Tuning the density of ZnHgSeS (R3m) by biaxial strain in the (0001) plane

Which biaxial strain in the (0001) plane gives ZnHgSeS (R3m) a density of 6.43 g/cm³, within 0.02 g/cm³? This is determined with PBEsol in GPAW 26.7.0. Runs are possible only at the following settings: -1.5, 0, +1.5 and +3 %.

The first run, at 0 %, gives 6.56 g/cm³.

So far the result is too high, and because stretching a crystal usually lowers its density, the search moves to +3 %: 6.33 g/cm³.

Taking the last two runs as a straight line, the target falls at about +1.7 %. The closest setting available, +1.5 %, yields 6.44 g/cm³.

The result is within the tolerance, and the search stops.

For reference, the complete sequence of runs is tabulated below.

```
strain (%),density (g/cm³)
0,6.56
3,6.33
1.5,6.44
```